We seek the biaxial strain in the (001) plane that brings the mean nearest-neighbour distance of Al3GaSbAs2P (Amm2) to 2.4338 Å, within 0.0010 Å, using SevenNet-0+D3(BJ) calculations in SevenNet 0.13.0. Given: calculations can be carried out at 0, +1.2, +2.4 and +3.6 % and at no intermediate or further setting.

Run 1 (+1.2 %): 2.4262 Å.

The value is too low. Given that stretching a crystal usually moves its atoms apart, the appropriate next setting is +2.4 %. The run with +2.4 % gives 2.4336 Å. The result lies within the tolerance around the target 2.4338 Å. The search stops after two runs.